Worked example: choosing among crystals of three elements by formation energy

Which of 9 crystals of three elements has a formation energy of -0.76 eV/atom, to within 0.10 eV/atom? We calculate the formation energy for one candidate at a time, using PBEsol in Quantum ESPRESSO.

From earlier calculations we have the mean nearest-neighbour distance for each candidate. These values are shown below.

| candidate | structure | mean nearest-neighbour distance (Å) |
|---|---|---|
| Ti2TaC3 | P-3m1 | 2.17 |
| WMoO6 | Cmm2 | 1.78 |
| MnAl3O6 | R3 | 1.88 |
| NiAg5Sn2 | Pmmn | 2.80 |
| NiPdSi2 | Pmn2_1 | 2.33 |
| Ba2ZnN2 | I4/mmm | 2.14 |
| NiPtGe2 | Pmc2_1 | 2.39 |
| Cu6SeC | P-6m2 | 2.16 |
| LiAlO2 | R-3m | 1.96 |

Earlier results give a useful hint here. For crystals of three elements, a larger mean nearest-neighbour distance mostly goes together with a higher formation energy, so we can use the mean nearest-neighbour distance of each candidate to guide the choice.

First we calculate MnAl3O6 and obtain a formation energy of -2.69 eV/atom. This is too low, so we turn to a crystal with a larger mean nearest-neighbour distance: NiPtGe2, whose mean nearest-neighbour distance is 2.39 Å. It gives -0.44 eV/atom. A linear estimate from the last two points places the target at a mean nearest-neighbour distance of roughly 2.32 Å. We therefore take NiPdSi2 (2.33 Å), the nearest of those left, and obtain -0.55 eV/atom. Since the result is too high, we choose Ti2TaC3, whose mean nearest-neighbour distance of 2.17 Å is smaller. The calculation gives -0.90 eV/atom. We now check whether any candidate remains worth computing. The results collected so far, interpreted through the rule that guided the search, indicate that the wanted crystal has a mean nearest-neighbour distance between 2.17 Å and 2.33 Å. Among the untried candidates there is none with a mean nearest-neighbour distance in that range, so the search for -0.76 eV/atom ends here after four runs. The closest value we reached was -0.90 eV/atom, belonging to Ti2TaC3.